## Locating a target formation energy among crystals of three elements

Among 13 crystals of three elements, one with a formation energy of -0.687 eV/atom, within 0.060 eV/atom, is sought. Candidates are calculated one at a time with MACE-MPA-0 in MACE 0.3.16. The following table gives, for each candidate, the mean nearest-neighbour distance obtained in earlier calculations.

```json
[
  {"candidate": "SnPb6Se7", "structure": "I4/mmm", "mean nearest-neighbour distance (Å)": 3.0820},
  {"candidate": "TaNbN2", "structure": "Amm2", "mean nearest-neighbour distance (Å)": 2.2158},
  {"candidate": "Al3GaSe6", "structure": "R3", "mean nearest-neighbour distance (Å)": 2.5290},
  {"candidate": "V2MnSi", "structure": "Heusler", "mean nearest-neighbour distance (Å)": 2.4970},
  {"candidate": "Ti3Mn3Sn2", "structure": "P-6m2", "mean nearest-neighbour distance (Å)": 2.7515},
  {"candidate": "Ga2Ge2O7", "structure": "Fd-3m", "mean nearest-neighbour distance (Å)": 1.9316},
  {"candidate": "Ta3SeS3", "structure": "Cm", "mean nearest-neighbour distance (Å)": 2.5061},
  {"candidate": "HgPbTe2", "structure": "P-4m2", "mean nearest-neighbour distance (Å)": 2.9869},
  {"candidate": "MnAl2Re3", "structure": "Amm2", "mean nearest-neighbour distance (Å)": 2.5667},
  {"candidate": "NbNiSi", "structure": "P4_2/mmc", "mean nearest-neighbour distance (Å)": 2.4691},
  {"candidate": "Sc2ZnS4", "structure": "spinel", "mean nearest-neighbour distance (Å)": 2.4367},
  {"candidate": "NiCu2Sn", "structure": "F-43m", "mean nearest-neighbour distance (Å)": 2.6186},
  {"candidate": "Ta3GeO8", "structure": "I-42m", "mean nearest-neighbour distance (Å)": 1.9821}
]
```

Among crystals of three elements, a larger mean nearest-neighbour distance has mostly come with a higher formation energy in earlier results, which guides the selection.

The search starts with SnPb6Se7, which gives -0.554 eV/atom.

Since the result is too high, HgPbTe2 is taken next, with its smaller mean nearest-neighbour distance of 2.9869 Å. It gives -0.189 eV/atom.

For HgPbTe2, the result departs from the target despite the rule of thumb. The mean nearest-neighbour distance is evidently not the only factor, and the search proceeds. Since the result lies above the target, the next candidate should have a smaller mean nearest-neighbour distance. The choice is Ti3Mn3Sn2 (2.7515 Å), giving -0.118 eV/atom.

Contrary to the rule of thumb, Ti3Mn3Sn2 lies further from the target, which shows that the mean nearest-neighbour distance does not decide alone. The search continues. Since the result is too high, Ta3SeS3 is taken next, with its smaller mean nearest-neighbour distance of 2.5061 Å. It gives -0.870 eV/atom.

A straight line through the last two results puts the target at a mean nearest-neighbour distance of about 2.5658 Å. Of the crystals left, MnAl2Re3 comes nearest, at 2.5667 Å, and gives -0.252 eV/atom.

Since the result is too high, Al3GaSe6 is taken next, with its smaller mean nearest-neighbour distance of 2.5290 Å. It gives -0.671 eV/atom.

This crystal is therefore the one sought, found after six runs.